### Search for a target volume per atom among crystals that contain germanium

The volume per atom of 9 crystals that contain germanium is calculated one candidate after another with r2SCAN in VASP, until one is within 0.60 Å³ of 14.48 Å³.

Each candidate is listed below with its known mean atomic mass.

```
candidate            mean atomic mass (u)
GeSnTe2 (Cm)                       111.63
Ge5Se3S2 (C2/m)                     66.42
HfGeO4 (P4/mmm)                     52.52
Si2Ge7Sn3 (Cm)                      76.73
SiGe2Pb (R3m)                       95.14
In2GeS4 (I-4m2)                     61.50
Ti2TaVSi4Ge4 (C222)                 60.87
Ni3RuSi3Ge (R3)                     54.25
Si11Ge (P3m1)                       31.80
```

The choice was guided by earlier results for crystals that contain germanium, in which a higher mean atomic mass mostly comes with a larger volume per atom.

The first candidate is Ni3RuSi3Ge, with a volume per atom of 11.90 Å³. Because the result is too low, Ti2TaVSi4Ge4 is calculated next, as its mean atomic mass of 60.87 u is higher. It gives 14.61 Å³. The result matches the target of 14.48 Å³, so this is the crystal sought. The search took two runs.